Finding the biaxial strain in the (010) plane that gives Co2NiPtSi4 (Pm) a chosen volume per atom

In this search, the setting that changes is the biaxial strain in the (010) plane, and the goal is a volume per atom of 12.813 Å³ for Co2NiPtSi4 (Pm), within 0.007 Å³. All runs use PET-OMat-S in UPET. The calculations can only be carried out at a fixed set of settings, namely -1, 0, +1 and +2 %.

The first run, at 0 %, gives 12.772 Å³. It is known that stretching a crystal usually gives it more volume. Because the result obtained so far is too low, the next run uses +2 %, and it yields 12.865 Å³.

The last two points, joined by a straight line, suggest about +0.9 %. So the next run is at +1 %, the nearest setting, with a result of 12.817 Å³. This result is within the tolerance, which brings the search to an end.